Among 8 films that contain magnesium, one with an ionisation energy of 4.52 eV, within 0.06 eV, is to be found. Candidates are calculated one by one with vdW-DF-cx in SIESTA. The atomic positions and cell shapes come from an earlier relaxation with PBEsol.

Earlier calculations give the band gap of each candidate, listed in the table below.

| candidate | crystal structure | film | band gap (eV) |
|---|---|---|---|
| MgTaNbO6(100) | P-42_1m | 9.5 Å | 2.76 |
| MgZn3O4(010) | Cm | 8.1 Å | 1.88 |
| Mg3P2(11-20) | P-3m1 | 6.2 Å | 0.75 |
| MgS2(11-20) | R-3m | 9.8 Å | 1.09 |
| MgZnSe2(10-10) | P6_3mc | 10.6 Å | 1.62 |
| Mg2Be4P3N(010) | Cm | 3.5 Å | 2.47 |
| MgZnO2(010) | C2/m | 6.0 Å | 1.15 |
| MgZn2CdS4(11-20) | R3m | 5.9 Å | 2.72 |

Among films that contain magnesium, a larger band gap mostly goes with a higher ionisation energy, according to earlier results. This helps us choose the next candidate. Starting with MgZnO2(010), we find an ionisation energy of 4.60 eV. The result is above the target. The next candidate should have a smaller band gap, so we take MgS2(11-20) (1.09 eV) and obtain 4.89 eV. Here the guide fails, since MgS2(11-20) moved away from the target. The band gap is only part of the story, so we keep searching. Since the value is too high, we look for a smaller band gap. Mg3P2(11-20), at 0.75 eV, gives 4.51 eV. This crystal meets the requirement, and we stop here after three runs.